## Setting the Fermi velocity of Pt (fcc) by adjusting the pressure

We look for the pressure that brings the Fermi velocity of Pt (fcc) to 4.401 ×10⁵ m/s, allowing a deviation of 0.020 ×10⁵ m/s. Each run uses r2SCAN in GPAW. Calculations can only be carried out at the following settings: 0, 5, 10 and 15 GPa.

A first run is made at 0 GPa, and it gives 4.193 ×10⁵ m/s. Next comes 5 GPa, which gives 4.298 ×10⁵ m/s. It is chosen because the first run, made at the extreme setting, gave a value that was too low, so only settings on the opposite side are left to try. From a straight line through the two latest points, the target should be near 9.9 GPa. At 10 GPa, the nearest possible setting, we get 4.399 ×10⁵ m/s. No more runs are needed, since this result is within the tolerance of the target.